Among 11 crystals that contain indium, a crystal with a mean nearest-neighbour distance of 2.6587 Å (tolerance 0.0300 Å) was sought. Each candidate was calculated in turn with PET-OMAD-S in UPET. For all candidates, the mean atomic mass was available beforehand, as listed below.

```
candidate,structure,mean atomic mass (u)
SrIn2H2,P-3m1,63.9
AlIn4SbP4,I-4,73.2
KInTe2,I4/mcm,102.3
Y2ScInN4,R-3m,49.2
In8Sb4AsP3,P3m1,98.3
ScAlGaIn3N6,Cm,47.5
Ga5InSbAs5,P3m1,80.0
In4Sb2AsP,P-42m,101.1
Al2In3BN6,Cm,41.1
Ca4InAuN2,Amm2,62.5
Mg2Al3InS8,R-3m,35.8
```

Earlier results for crystals that contain indium showed that those with a higher mean atomic mass mostly had a larger mean nearest-neighbour distance. This trend was used to choose the next candidate. Al2In3BN6 was calculated first. Its mean nearest-neighbour distance came out at 1.8708 Å. With the result too low, the search moved to a higher mean atomic mass: In8Sb4AsP3 (98.3 u), which gave 2.6325 Å. The requirement was met, and no further crystals were examined.